For Ti2CN (R-3m), runs with r2SCAN+rVV10 in the unnamed plane-wave code search for the pressure that brings the mean nearest-neighbour distance to 2.1103 Å, within 0.0010 Å. Sampling is restricted to 0, 2.5, 5, 7.5 and 10 GPa, with nothing in between.

A first calculation at 5 GPa returns 2.1212 Å. Next is 7.5 GPa, chosen because pressure usually brings the atoms closer together and the value so far is too high. It gives 2.1156 Å.

By a linear estimate, the target lies at about 9.9 GPa. Running at the nearest setting, 10 GPa, yields 2.1102 Å. The target of 2.1103 Å is met within the tolerance, and the search is complete after three runs.